The question here is simple: which shear strain between [010] and [001] gives ZrHf5N6 (P2/m) a mean nearest-neighbour distance of 2.239 Å, to within 0.001 Å? We answer it step by step with PET-MAD-S 1.6 calculations in UPET. Each calculation has to use one of the settings listed here: 0, +1.12, +2.25 and +3.38 %.

Starting at +3.38 %, we obtain 2.230 Å. Because the first run was already at an extreme setting and came out too low, only settings in the other direction remain. We therefore move to +1.12 %, which gives 2.247 Å. A straight line through the last two runs reaches the target at about +2.2 %. The nearest setting available is +2.25 %, which gives 2.239 Å. This is near enough to 2.239 Å, so we stop after three runs.

For reference, here are all of the runs from this example, in the order we made them.

```
strain (%)	mean nearest-neighbour distance (Å)
3.38	2.230
1.12	2.247
2.25	2.239
```